Search among crystals that contain tungsten for a set minimum direct gap

Which of these 9 crystals that contain tungsten has a minimum direct gap of 1.44 eV, within 0.02 eV? We calculate the minimum direct gap one candidate at a time, using PBE in CP2K. All geometries come from a prior relaxation with PBE+D3(BJ).

The search starts from the known mean atomic mass of each crystal, listed here.

```
candidate,structure,mean atomic mass (u)
WMoSeS3,Cm,75.8
WMoTeSe3,Imm2,107.4
W2Se3S,P-3m1,106.1
WSeS,P3m1,98.3
WMo3SeS7,P3m1,64.6
WMo3S8,Cm,60.7
W4Te3Se5,Cm,126.1
WMo3Se4S4,P3m1,76.3
W3MoSe8,Pmm2,106.6
```

Earlier results on crystals that contain tungsten are used here. In that group, the minimum direct gap is mostly smaller where the mean atomic mass is higher. Run 1 is WSeS. The minimum direct gap comes out at 0.62 eV. The value falls short. A crystal with a lower mean atomic mass should help. WMo3S8, at 60.7 u, gives 1.43 eV. That matches the target of 1.44 eV. This is the crystal sought.